### Target band gap in crystals of space group Pmc2_1

We search 12 crystals of space group Pmc2_1 for a band gap of 1.62 eV, within 0.05 eV. One candidate is calculated at a time, with rev-vdW-DF2 in VASP.

Earlier calculations provide the formation energy for all candidates, as listed here.

<table>
<tr><th>candidate</th><th>formation energy (eV/atom)</th></tr>
<tr><td>Pb2TeSe</td><td>−0.45</td></tr>
<tr><td>BaPbO2</td><td>−2.06</td></tr>
<tr><td>NiPdSi2</td><td>−0.50</td></tr>
<tr><td>HfWO5</td><td>−2.62</td></tr>
<tr><td>CoNiSi2</td><td>−0.54</td></tr>
<tr><td>Sn2SeS</td><td>−0.53</td></tr>
<tr><td>GeSnTe2</td><td>−0.16</td></tr>
<tr><td>WMoP2I2</td><td>−0.06</td></tr>
<tr><td>GeSnTeS</td><td>−0.26</td></tr>
<tr><td>NiIrSi2</td><td>−0.58</td></tr>
<tr><td>WSnO5</td><td>−1.78</td></tr>
<tr><td>Sn2TeSe</td><td>−0.36</td></tr>
</table>

For crystals of space group Pmc2_1, earlier results link the two properties. Those with a higher formation energy mostly have a smaller band gap. The next candidate is chosen on this basis.

We start with Pb2TeSe. It gives 0.42 eV.

Below the target, so we move to a lower formation energy. BaPbO2 has −2.06 eV/atom and gives 1.62 eV.

The search is complete. This is the crystal it was looking for.